For RuO2 (rutile), the density of states near the Fermi level is to be brought to 0.56 states/eV per atom, within 0.01 states/eV per atom, by choice of thickness of a film with (110) faces. Each run is a calculation with r2SCAN in VASP 6.6.1. The calculations are restricted to the settings 6.3, 9.5, 12.6 and 15.8 Å.

The first run, at 9.5 Å, gives 0.68 states/eV per atom. This is too high. One run does not show which way to go, so a second run is made at 6.3 Å. It gives 0.77 states/eV per atom.

Moving away from the target. Reversing to 12.6 Å yields 0.62 states/eV per atom. Right direction, too short a step. The next run, at 15.8 Å, gives 0.57 states/eV per atom. The deviation from the target 0.56 states/eV per atom is within the tolerance. The search ends here.

All runs are summarised below, in the order of execution.

```json
[
  {"thickness (Å)": 9.5, "DOS within 0.2 eV of the Fermi level (states/eV per atom)": 0.68},
  {"thickness (Å)": 6.3, "DOS within 0.2 eV of the Fermi level (states/eV per atom)": 0.77},
  {"thickness (Å)": 12.6, "DOS within 0.2 eV of the Fermi level (states/eV per atom)": 0.62},
  {"thickness (Å)": 15.8, "DOS within 0.2 eV of the Fermi level (states/eV per atom)": 0.57}
]
```